Which biaxial strain in the (001) plane gives ZnS (zinc blende) a mean nearest-neighbour distance of 2.3201 Å, within 0.0009 Å? Runs with PBEsol in VASP 6.6.1 settle this. The runs are restricted to -1, 0, +1 and +2 %, and no other settings are available.

Starting at +2 %, the calculation gives 2.3327 Å. So far the result is too high, and stretching a crystal usually moves its atoms apart. This points to +1 %, where we obtain 2.3266 Å.

Linearly, the target would lie at about -0.1 %. The closest setting available is 0 %. It gives 2.3204 Å. The result agrees with the target of 2.3201 Å within the tolerance, so no further runs are needed.